Goal: the share of Si replaced by Sn at which the longitudinal speed of sound of SiGe (zinc blende) reaches 5.236 km/s, within 0.100 km/s. Calculations use PET-OMat-S in UPET. The available settings are 0, 25, 50, 75 and 100 %. No others can be run.

At 100 %, the first calculation gives 3.868 km/s. Run one was at an extreme setting. The value was below the target. Only one direction is left to search. 75 % was tried next. Result: 4.248 km/s. A straight line through the last two runs reaches the target at about 10 %. The nearest available setting is 0 %. It gives 6.134 km/s. The last two points on a straight line give about 36 % for the target. The run goes to 25 %, the nearest option, and gives 5.302 km/s. The target was 5.236 km/s. This result is within the tolerance. No further runs are needed.